The task is to find, among 12 films that contain aluminium, a crystal whose ionisation energy is 5.04 eV within 0.08 eV. Each candidate is calculated in turn with LDA, using CP2K. The structures used here come from an earlier relaxation with PBEsol. Previous calculations supply the band gap for all candidates. They are collected in the following table.

```
candidate          crystal structure    film  band gap (eV)
ScAl2InO6(10-10)               P-3m1  11.2 Å            1.8
YAlO3(11-20)                    R-3c   5.3 Å            4.0
VAlC2(10-10)                  P6_3mc   5.7 Å            0.4
Ga3AlN4(010)                      Cm   7.9 Å            1.9
AlGaInSb2P(110)               C222_1  17.2 Å            0.7
AlInSbAs(11-20)                  R3m   3.9 Å            1.0
Al6As5P(010)                      Cm  18.0 Å            0.9
ScAlO3(11-20)                    R3c   5.1 Å            3.5
TiAlN2(11-20)                   P3m1   6.3 Å            0.4
AlGa2As3(11-20)                 P3m1   6.0 Å            0.2
ScAlIn2As4(11-20)               P3m1   6.3 Å            0.9
Al2In2AsN3(010)                   Cm   5.3 Å            0.5
```

Among films that contain aluminium, a larger band gap mostly goes with a higher ionisation energy, as earlier results show. The search uses this to pick candidates.

1. First comes TiAlN2(11-20), whose ionisation energy is 3.71 eV.
2. The result is too low. With a larger band gap of 1.9 eV, Ga3AlN4(010) is next and gives 6.10 eV.
3. The linear estimate from the last two results places the target near a band gap of 1.2 eV. The closest candidate left is AlInSbAs(11-20) (1.0 eV), which yields 5.04 eV.

This is the crystal sought. It was found after three runs.